Which of 12 crystals that contain scandium has a band gap of 0.750 eV, within 0.100 eV? We calculate the band gap with PBEsol in GPAW 26.7.0, one candidate at a time. We use crystal structures that PBE relaxed beforehand. Each candidate comes with a known mean atomic mass, as listed below:

```
candidate,structure,mean atomic mass (u)
Sc2ZnO4,spinel,31.33
LaScCo2Te2,P-4m2,92.82
ScAlInN3,I4mm,38.13
Mg3ScAg4,Im-3m,68.67
BaSc2ZrS4,C2/m,55.84
ScTl3C3,P6_3/mmc,99.16
YScAl2N4,Pmm2,30.48
La2ScTaO7,Cmmm,55.97
Sc3Zr3FeTe2,Amm2,79.95
KScTi2O6,P4/mmm,27.58
Sc3V3Tl2C2,P-4m2,72.05
NaSc2CuO4,C2/m,30.06
```

Earlier results for crystals that contain scandium show that those with a higher mean atomic mass mostly have a smaller band gap, and this guides the choice of the next candidate.

Starting with BaSc2ZrS4, we find a band gap of 0.000 eV. Too low, so we pick a crystal with a lower mean atomic mass, namely ScAlInN3 at 38.13 u. It yields 0.816 eV. This crystal is therefore the one the search looks for.